### Selecting among zinc-doped crystals that contain nitrogen a crystal with a prescribed substitution energy

Among 9 zinc-doped crystals that contain nitrogen, one is sought whose substitution energy equals 0.6 eV within 0.1 eV. The candidates are calculated one after the other with SevenNet-l3i5 in SevenNet.

For each candidate, the change in volume per atom has already been calculated. The values are as follows.

| candidate | crystal structure | defect | change in volume (%) |
|---|---|---|---|
| InN | wurtzite | Zn-doped, cell of 36 atoms | −1.4 |
| Y3In2N5 | R-3m | Zn-doped, cell of 30 atoms | −1.3 |
| YGa2N3 | P3m1 | Zn-doped, cell of 24 atoms | 0.4 |
| SiN2 | Pa-3 | Zn-doped, cell of 48 atoms | 0.8 |
| Al3InN4 | P-43m | Zn-doped, cell of 32 atoms | −1.2 |
| MgSiN2 | R-3m | Zn-doped, cell of 28 atoms | 0.4 |
| NaLiN2O6 | R-3 | Zn-doped, cell of 40 atoms | −1.4 |
| AlBN2 | Pmc2_1 | Zn-doped, cell of 64 atoms | 2.1 |
| ScAlInN3 | P3m1 | Zn-doped, cell of 36 atoms | −1.7 |

The choice is guided by earlier results for zinc-doped crystals that contain nitrogen: where the change in volume per atom is larger, the substitution energy is mostly higher as well.

Starting with Zn-doped SiN2, the calculated substitution energy is 3.0 eV. To lower the result, the search moves to a smaller change in volume per atom: Zn-doped ScAlInN3, with −1.7 %, gives 0.6 eV. This crystal is therefore the one sought, and the search ends.